Problem: at which biaxial strain in the (10-10) plane does the density of BN (wurtzite) reach 3.407 g/cm³, within 0.005 g/cm³? We answer this with PBEsol calculations in VASP 6.6.1. Calculations are available only at the following settings: 0, +0.5, +1 and +1.5 %.

The first run, at 0 %, gives 3.501 g/cm³.

So far the result is too high. We know that stretching a crystal usually lowers its density. Following that, the next run uses +1 % and yields 3.439 g/cm³.

Next, a straight line through the two latest points suggests about +1.52 %. The nearest available choice, +1.5 %, yields 3.409 g/cm³.

We have reached the target of 3.407 g/cm³ within the tolerance, so we stop.